**Tuning the biaxial strain in the (100) plane to reach a chosen in-plane stress in Ni3Sn2Sb2 (C2/m)**

Which biaxial strain in the (100) plane brings the in-plane stress of Ni3Sn2Sb2 (C2/m) to -2.7 GPa? We accept anything within 0.3 GPa. To find out, we run PET-OMAD-S in UPET. There are runs at -2, -1, +1 and +2 %. Those are the only settings we can use.

First try: -1 %. That gives -1.1 GPa.

Right now we are too high. From physics, more stretching needs more tensile stress. So the next run should use -2 %. That run gives -2.7 GPa.

This is close enough to -2.7 GPa. We are done, after two runs.